### Searching films with (010) faces for a target ionisation energy

Question: which of 10 films with (010) faces reaches an ionisation energy of 6.370 eV, within 0.100 eV? Candidates are taken one by one and calculated with PW91 in SIESTA 5.4.2. The crystal structures were relaxed beforehand with PBEsol, a different method from the one used for these values. Here are the band gaps of all candidates, taken from earlier calculations.

```
candidate,crystal structure,film,band gap (eV)
Si2N2O(010),Cmc2_1,11.0 Å,3.1
Sc2TiSiO7(010),Cm,13.0 Å,3.8
AlGaS3(010),C2/m,7.2 Å,1.1
RbHfAgTe3(010),P2_1/m,4.2 Å,1.4
V2O5(010),Pmmn,11.6 Å,1.2
GaInN2(010),Cm,6.7 Å,1.0
Li2NbSbO6(010),Amm2,13.3 Å,1.5
PbCO3(010),–,"8 Å, O at the surface",3.5
SiGeO4(010),P2_1/c,8.7 Å,2.8
MgZnO2(010),C2/m,6.0 Å,1.1
```

The choice is guided by a trend seen earlier for films with (010) faces. Those with a larger band gap mostly show a higher ionisation energy.

We start with MgZnO2(010). Its ionisation energy comes out as 4.601 eV.

That is below the target, so the next candidate has a larger band gap: SiGeO4(010), at 2.8 eV. It gives 8.373 eV.

Too high, so a smaller band gap is wanted next. V2O5(010), with 1.2 eV, gives 6.425 eV.

That matches the target 6.370 eV within the tolerance, and the search ends after three runs.